### Search across crystals of space group R3m for a given minimum direct gap

Among 12 crystals of space group R3m, we look for one whose minimum direct gap lies within 0.20 eV of 1.08 eV. The calculations use VASP 6.6.1 at the PBE0 level, one candidate at a time. The crystal structures were relaxed beforehand with PBEsol.

The mean atomic mass of each candidate is already known and is listed below.

```json
[
  {"candidate": "ZnPbSeS", "mean atomic mass (u)": 96},
  {"candidate": "AlGa3Sb3As", "mean atomic mass (u)": 85},
  {"candidate": "Al2PN", "mean atomic mass (u)": 25},
  {"candidate": "Ga4InP5", "mean atomic mass (u)": 55},
  {"candidate": "ZrTiSn2O6", "mean atomic mass (u)": 47},
  {"candidate": "CuSbSeO", "mean atomic mass (u)": 70},
  {"candidate": "AlIn4Sb5", "mean atomic mass (u)": 110},
  {"candidate": "Al4AsP3", "mean atomic mass (u)": 34},
  {"candidate": "NaCNO", "mean atomic mass (u)": 16},
  {"candidate": "BaTiO3", "mean atomic mass (u)": 47},
  {"candidate": "CdPbSeS", "mean atomic mass (u)": 108},
  {"candidate": "Cd2TeSe", "mean atomic mass (u)": 108}
]
```

In earlier results for crystals of space group R3m, crystals whose mean atomic mass is higher mostly have a minimum direct gap that is smaller. This trend steers the search. The search starts with Ga4InP5. Its minimum direct gap comes out at 2.73 eV. Since the value is too high, ZnPbSeS is tried next because of its higher mean atomic mass of 96 u. Its result is 1.83 eV. Too high. The next choice is AlIn4Sb5, whose mean atomic mass of 110 u is higher, and it yields 1.11 eV. With this result inside the tolerance, the crystal sought has been found.